Task: find the biaxial strain in the (001) plane at which the density of RbZn4As3 (P4/mmm) reached 5.40 g/cm³, within 0.01 g/cm³. Calculations were run with r2SCAN in the unnamed code. We could run the calculations at -1.5, -0.75, 0, +0.75 and +1.5 %, and at no other settings.

Run 1 was made at 0 % and gave 5.29 g/cm³. The value so far was too low. Since stretching a crystal usually lowers its density, the next run used −1.5 %, on the side this pointed to, and gave 5.40 g/cm³. That met the target within the tolerance. The search was closed after two runs.